The goal here is to find the thickness of a film with (010) faces at which MgSiN2 (Pna2_1) has a band gap of 4.29 eV, within 0.02 eV. We answer this with HSE06@PBE, using GPAW 26.7.0. The crystal structures were relaxed beforehand with PBE, a different method from the one used for these calculations. You may choose only among 6.5, 9.7, 13 and 16.2 Å, since no other settings can be run.

We start at 13 Å. This gives 4.24 eV. This is too low, and a single run does not show which way to go. So a second run is made at 16.2 Å. It gives 4.29 eV. With this result close enough to 4.29 eV, the search ends after two runs.